Calculations with r2SCAN+D3(BJ), performed in VASP, were used to establish at which pressure the lattice parameter c of NbBiTe4 (P2_1/m) came to 13.768 Å within a tolerance of 0.020 Å. No settings other than 0, 1, 2 and 3 GPa could be used for the runs.

The initial setting was 1 GPa, for which 14.041 Å was obtained.

The current value was too high, and because pressure usually shortens the lattice parameters, the search turned to the side this implied. At 3 GPa the result was 13.775 Å.

This value satisfied the tolerance set for the target, and the search finished after two runs in total.